A value of the share of V replaced by Ti is sought for which VCo2Sn (Heusler) has a density of states near the Fermi level of 1.06 states/eV per atom, within 0.03 states/eV per atom. The density of states near the Fermi level is calculated with WC using GPAW. Structural relaxation was carried out in advance with PBEsol. No settings other than 0, 25, 50, 75 and 100 % are available for runs.

A first calculation is made at 100 %, with the result 0.52 states/eV per atom. The first run was made at an extreme of the available settings, and the value obtained was too low. Only the settings on one side therefore remain, and 75 % is taken next. It gives 0.73 states/eV per atom. On a straight line through the last two results the target lies near 36 %. This is approximated by 25 %, which gives 0.96 states/eV per atom. From a straight line through the two latest points, the target is expected at about 3 %. A run at 0 %, the nearest possible setting, gives 1.05 states/eV per atom. The tolerance is met, and no further runs are needed. In all, four runs were made.